The search covers 13 films that contain silicon. The goal is an ionisation energy of 4.89 eV within 0.10 eV, calculated for each candidate in turn with MS2 in VASP 6.6.1. A separate PBEsol relaxation fixed the crystal structures before this step.

We start from known values. The next table gives the band gap of each candidate from earlier work.

| candidate | crystal structure | film | band gap (eV) |
|---|---|---|---|
| Si5S2O8(001) | – | 9 Å, S at the surface | 3.4 |
| Si3GeC2(010) | Cc | 10.1 Å | 0.2 |
| Si5Se2O8(001) | – | 9 Å, Se at the surface | 2.8 |
| TiSiC2(11-20) | R3m | 9.5 Å | 0.9 |
| HfSiO4(010) | Cmmm | 16.3 Å | 1.6 |
| SiO2(001) | – | 9 Å, O at the surface | 4.0 |
| Sr2Ca2SiGe(100) | Pmn2_1 | 9.8 Å | 0.4 |
| Si3N4(0001) | P6_3/m | 7.3 Å | 2.2 |
| Si2Ge(100) | C2/m | 17.5 Å, H-capped | 1.2 |
| SnSiO4(010) | Cmmm | 12.9 Å | 1.8 |
| SiGeO4(010) | Cmmm | 9.2 Å | 2.3 |
| Ge2SiN4(010) | P2_1/m | 7.6 Å | 1.2 |
| Si3Ge2Sn(010) | Imm2 | 8.1 Å, H-capped | 1.2 |

The choice follows a trend from earlier results for films that contain silicon. Where the band gap is larger, the ionisation energy is mostly higher as well. The first candidate is SiO2(001), and its ionisation energy comes out as 8.26 eV. That is too high, so the next candidate has a smaller band gap: HfSiO4(010), with 1.6 eV. It gives 7.22 eV. Too high, so you choose Si3GeC2(010), whose band gap is smaller at 0.2 eV. The calculation gives 4.96 eV. That matches the target of 4.89 eV, and the search ends after three runs.